How the biaxial strain in the (001) plane controls the mean nearest-neighbour distance of KMgF3 (cubic perovskite)

The task is to find the biaxial strain in the (001) plane that brings the mean nearest-neighbour distance of KMgF3 (cubic perovskite) to 2.1651 Å, within 0.0006 Å. Each run is a calculation with WC in Quantum ESPRESSO. The choice of setting is limited. A run can be made at 0, +0.8, +1.6 and +2.4 % only.

The first setting is 0 %. It gives 2.1618 Å. The current value is too low. We recall that stretching a crystal usually moves its atoms apart. This points to +1.6 % as the next setting, and the calculation gives 2.1697 Å. On a linear estimate, the target lies at about +0.67 %. The nearest setting we can use is +0.8 %. There the value is 2.1655 Å. This is within the tolerance. No further run is needed.